## A crystal with the wanted mean nearest-neighbour distance among crystals that contain copper

Question: which of 14 crystals that contain copper has a mean nearest-neighbour distance of 2.757 Å, within 0.020 Å? The mean nearest-neighbour distance is calculated for one candidate at a time, with rev-vdW-DF2 in CP2K 2026.2.

For each candidate the table gives the mean atomic mass, which is known beforehand.

```
candidate       structure  mean atomic mass (u)
Li2CuSb             F-43m                    50
GaCuS2              I-42d                    49
InCu2Ag             P-6m2                    87
SrCuTeF            P4/nmm                    74
AlGaCu2S4             I-4                    44
SrCu2Sb2           P4/nmm                    92
ZnCu2SnSeS3            P1                    61
Cu3P            ReO3 type                    55
CuAuSnBi             P3m1                   147
Cs2AlCuCl6          Fm-3m                    57
Ti2CuRu            P4/mmm                    65
Al2Cu        antifluorite                    39
CuScO2           P6_3/mmc                    35
CuW                P4/mmm                   124
```

Guide for the choice: in earlier results for crystals that contain copper, mean atomic mass and mean nearest-neighbour distance mostly rise together.

Beginning with Al2Cu gives 2.505 Å. To bring the value up, SrCuTeF is chosen (mean atomic mass 74 u, higher). Result: 2.605 Å. Linear estimate: target at a mean atomic mass near 127 u. Of the remaining candidates, CuW at 124 u comes closest. Result: 2.642 Å. The result lies below the target. The next candidate therefore has a higher mean atomic mass: CuAuSnBi, at 147 u, which gives 2.751 Å. This crystal fits the target, and the search ends after four runs.